At which biaxial strain in the (110) plane does the band gap of Li2O (antifluorite) reach 5.714 eV, within 0.008 eV? Calculations with r2SCAN in the unnamed code are used to find out. Runs can be performed at 0, +0.8, +1.6 and +2.4 % and at no other settings.

Run one is made at 0 % and gives 5.767 eV.
A value too high at the extreme setting leaves settings on one side only. Of these, +1.6 % comes next. Its result is 5.661 eV.
A linear estimate from the last two results puts the target near +0.80 %. The closest setting available, +0.8 %, gives 5.713 eV.
This is within the tolerance, and the search ends.

All runs are collected in the following table, in chronological order.

```
strain (%)  band gap (eV)
0                   5.767
1.6                 5.661
0.8                 5.713
```